**Lattice parameter c of MgBi2O6 (P4_2/mnm) versus share of Bi replaced by As: search for a target value**

For MgBi2O6 (P4_2/mnm), the share of Bi replaced by As giving a lattice parameter c of 9.5151 Å (within 0.0100 Å) is determined by r2SCAN calculations in the unnamed plane-wave code. Results can be obtained for 0, 6.25, 12.5 and 25 %, but not for intermediate or other settings.

The first run, at 12.5 %, gives 9.6145 Å.

This is too high, and one run does not show which way to go. A second run at 0 % gives 9.7600 Å.

Fitting a straight line to the last two runs puts the target near 21.0 %. At 25 %, the nearest available setting, the result is 9.5095 Å.

This satisfies the target within tolerance, and the search ends.